For Y4Sc3InN8 (P2/m), we seek the strain along [001] under uniaxial stress giving a transverse strain of −0.332 %, with a tolerance of 0.040 %, from PET-MAD-S 1.6 calculations carried out in UPET 0.3.1. Calculations are available only at -2, -1, +1 and +2 %.

The calculation at −2 %, the starting point, gives 0.376 %. It is known that a crystal that is stretched in one direction usually shrinks across it. As the result was too high, the search moved to −1 % and obtained 0.178 %.

The linear estimate from the last two runs places the target near +1.6 %. We run at +2 %, the closest available setting, and obtain −0.350 %. This meets the target: at +2 %, the value is −0.350 %.